### Selecting from crystals that contain magnesium by band gap

The search covers 11 crystals that contain magnesium. Sought: a band gap of 0.421 eV within 0.100 eV, calculated with LDA in GPAW, one candidate per run. The structures used here were first relaxed with r2SCAN. The table gives the known mean atomic mass of each candidate.

```
candidate   structure  mean atomic mass (u)
MgPbTeSe          R3m                 109.5
MgHgTe2         I-42d                 120.0
MgMn6Sn6       P6/mmm                  82.0
MgSc4ZnSe8      F-43m                  64.4
MgZn2CdS4          Cm                  49.5
Mg6CdHgF16       C2/m                  31.8
MgS            P6_3mc                  28.2
Mg3ZnCd4O8         P1                  44.7
MgAl2Se4        I-42m                  56.3
MgZnSiO4           Cm                  26.0
MgZnAu6        P4/mmm                 158.9
```

For crystals that contain magnesium, mean atomic mass and band gap have mostly moved in opposite directions in earlier results: a higher mean atomic mass, a smaller band gap. Candidates are picked accordingly.

First run on Mg3ZnCd4O8: 0.709 eV. A higher mean atomic mass should lower the result. Candidate MgAl2Se4 (56.3 u) gives 1.894 eV. The result for MgAl2Se4 moved away from the target, against the rule of thumb. The mean atomic mass is not all that counts. Since the value is above the target, MgPbTeSe follows, with its higher mean atomic mass of 109.5 u. It gives 0.417 eV. MgPbTeSe meets the target with 0.417 eV, after three runs.